Search among crystals that contain niobium for a prescribed longitudinal speed of sound

The longitudinal speed of sound of 12 crystals that contain niobium is computed candidate by candidate at the PET-OMat-S level in UPET until a value of 5.77 km/s within 0.10 km/s is obtained.

The following table lists the candidates together with their volume per atom, taken from earlier calculations.

| candidate | structure | volume per atom (Å³) |
|---|---|---|
| NbAlNiCu | P4mm | 13.61 |
| ZrHfTaNbO8 | Cmm2 | 12.63 |
| Ti6NbCu4Mo | Pmmm | 15.33 |
| NbCr3C4 | Pmmm | 9.39 |
| Nb5VN6 | P-6m2 | 10.58 |
| Nb3MoN4 | Pmm2 | 10.85 |
| TaNb | CsCl type | 18.27 |
| RbNbN2 | R-3m | 14.97 |
| NbMo5N6 | C2/m | 10.21 |
| LiNbO3 | R-3 | 11.62 |
| Nb3Al7Ru2 | Fmmm | 15.81 |
| Ta3Nb3P4N2 | P1 | 14.48 |

In previous results for crystals that contain niobium, the volume per atom and the longitudinal speed of sound tend to move in opposite directions, so a larger volume per atom is taken to indicate a lower longitudinal speed of sound when candidates are selected.

1. Calculation of the first candidate, NbCr3C4, gives 7.87 km/s.
2. The result lies above the target, and the next candidate is therefore NbAlNiCu, whose volume per atom is larger at 13.61 Å³. A value of 5.80 km/s is obtained.

This crystal is therefore the one sought, and the search was ended after two runs.